Selection of a crystal by elastic constant C12 from crystals that contain silver

Which of 13 crystals that contain silver has an elastic constant C12 of 212.86 GPa within 7.00 GPa is determined by PBEsol calculations in VASP, one candidate at a time.

From earlier calculations, the candidates have the following formation energies.

\begin{tabular}{lrr}
\hline
candidate & structure & formation energy (eV/atom) \\
\hline
CuAgPt2 & P4/mmm & 0.0188 \\
HfBeAg2S4 & I-42m & -0.7538 \\
SrAgTeF & P4/nmm & -1.9542 \\
NiAg & P4/mmm & 0.2768 \\
LaAgSb2 & P4/nmm & -0.7774 \\
AgMo3 & Cu3Au type & 0.3828 \\
LiAg2Sn & Heusler & -0.2555 \\
BaAgAs & P-6m2 & -0.7922 \\
Sc2CuAgS4 & I-42m & -1.1382 \\
AgRu3 & P4/mmm & 0.3624 \\
Li5AgSO2 & P4/mmm & -1.4137 \\
HfTiAg & I4mm & -0.0915 \\
Cd2AgAu & Heusler & -0.1360 \\
\hline
\end{tabular}

For crystals that contain silver, earlier results show formation energies and elastic constants C12 rising together in most cases, and the choice of candidates follows this.

The search begins with AgRu3, at 130.59 GPa.

The result is too low. Next is AgMo3, whose formation energy is higher (0.3828 eV/atom), giving 214.80 GPa.

The result meets the target of 212.86 GPa within tolerance, and the search ends with this crystal after two runs.